## Determination of the shear strain between [100] and [010] at which Sc2AlInN4 (C2/m) attains a target mean nearest-neighbour distance

The shear strain between [100] and [010] at which the mean nearest-neighbour distance of Sc2AlInN4 (C2/m) reaches 2.136 Å, within 0.002 Å, was sought by calculations at the PET-OMat-S+D3(BJ) level with UPET 0.3.1. No runs can be carried out except at 0, +1.5, +3 and +4.5 %.

The search was started at +1.5 %. The result was 2.148 Å. The first value lies above the target. To establish which way to proceed, a second run was carried out at 0 %. The result was 2.156 Å.

The last step led away from the target. Accordingly, the next calculation was performed at +3 %, on the other side, yielding 2.136 Å. This lies within the tolerance, and the search is ended.

All runs described above are listed in the table below in the order in which they were performed.

| strain (%) | mean nearest-neighbour distance (Å) |
|---|---|
| 1.5 | 2.148 |
| 0 | 2.156 |
| 3 | 2.136 |